The aim is to identify which of 9 films that contain niobium has a density of states near the Fermi level of 0.760 states/eV per atom, within 0.010 states/eV per atom. The density of states near the Fermi level is calculated for one candidate at a time with PBEsol in the unnamed code.

Earlier calculations provide the mean nearest-neighbour distance for every candidate, as shown below.

```json
[
  {"candidate": "TiNbAl2Ag4(110)", "crystal structure": "–", "film": "8 Å, Nb at the surface", "mean nearest-neighbour distance (Å)": 2.6959},
  {"candidate": "TiTa2NbO8(010)", "crystal structure": "Imm2", "film": "10.3 Å", "mean nearest-neighbour distance (Å)": 1.9347},
  {"candidate": "Ta2NbTe6(010)", "crystal structure": "C2/m", "film": "5.4 Å", "mean nearest-neighbour distance (Å)": 2.6718},
  {"candidate": "NbMoN2(11-20)", "crystal structure": "P-6m2", "film": "7.2 Å", "mean nearest-neighbour distance (Å)": 2.0949},
  {"candidate": "Nb2Ni(100)", "crystal structure": "I4/mcm", "film": "6.2 Å", "mean nearest-neighbour distance (Å)": 2.4937},
  {"candidate": "NbSn2(010)", "crystal structure": "Fddd", "film": "9.8 Å", "mean nearest-neighbour distance (Å)": 2.7971},
  {"candidate": "Nb4CN(010)", "crystal structure": "P2_1/m", "film": "9.3 Å", "mean nearest-neighbour distance (Å)": 2.1041},
  {"candidate": "Ta2NbN3(10-10)", "crystal structure": "P-62c", "film": "9.0 Å", "mean nearest-neighbour distance (Å)": 2.0262},
  {"candidate": "NbW8(100)", "crystal structure": "I4/mmm", "film": "19.0 Å", "mean nearest-neighbour distance (Å)": 2.6835}
]
```

For films that contain niobium, earlier results indicate that the density of states near the Fermi level is mostly higher where the mean nearest-neighbour distance is larger. The candidates are chosen on this basis. NbMoN2(11-20) was calculated first and yielded 0.498 states/eV per atom. To bring the value up, the next pick had a larger mean nearest-neighbour distance. It was Nb2Ni(100), whose mean nearest-neighbour distance was 2.4937 Å, and the result was 1.473 states/eV per atom. A straight line through the last two results put the target at a mean nearest-neighbour distance of about 2.2021 Å. Of the remaining candidates, Nb4CN(010) came nearest (2.1041 Å) and gave 0.756 states/eV per atom. The search concludes with Nb4CN(010), for which 0.756 states/eV per atom is obtained, within tolerance of the target.